This search looks for the biaxial strain in the (0001) plane that gives ScGe2SbTe5 (P3m1) a band gap of 0.325 eV, with a tolerance of 0.007 eV. All runs use rVV10 in Quantum ESPRESSO. The available settings are limited to 0, +1.2, +2.4 and +3.6 %.

A first calculation at 0 % yields 0.410 eV.

With the extreme setting, the first result was too high. The search therefore continued on the one remaining side with +1.2 %, which gave 0.381 eV.

A linear estimate from the last two results puts the target near +3.5 %. The closest setting is +3.6 %, which gives 0.270 eV.

By a straight line through the two latest values, the target lies at about +2.4 %. At +2.4 %, the nearest setting, the result is 0.321 eV.

This is within the tolerance. The search ends after four runs.